The question is at which pressure the lattice parameter c of LiAlO2 (R-3m) comes to 13.99 Å to within 0.01 Å. It is answered by calculations with rSCAN in VASP. Only the settings 0, 1.5, 3 and 4.5 GPa are available for the calculations.

The first run is made at 0 GPa and gives 14.11 Å.

At this stage the result is too high, and pressure usually shortens the lattice parameters. Setting 3 GPa is therefore run next. It gives 13.99 Å.

That lies within the tolerance, and no further runs are needed.